### KLaTi2O6 (P4/mmm): adjusting the strain along [100] under uniaxial stress to set the volume per atom

The question is at which strain along [100] under uniaxial stress the volume per atom of KLaTi2O6 (P4/mmm) reaches 11.587 Å³, within 0.020 Å³. I answered it with LDA calculations in GPAW 26.7.0. Runs are restricted to the following settings: -3, -1.5, 0, +1.5 and +3 %.

A first calculation at 0 % returns 11.489 Å³. So far the value is too low. The next setting follows from the fact that stretching a crystal usually gives it more volume, which points to +3 %. Its result is 11.680 Å³. A straight line through the last two runs reaches the target at about +1.5 %. The nearest available setting is +1.5 %, which gives 11.582 Å³. The value is acceptably close to 11.587 Å³, so no further runs are needed.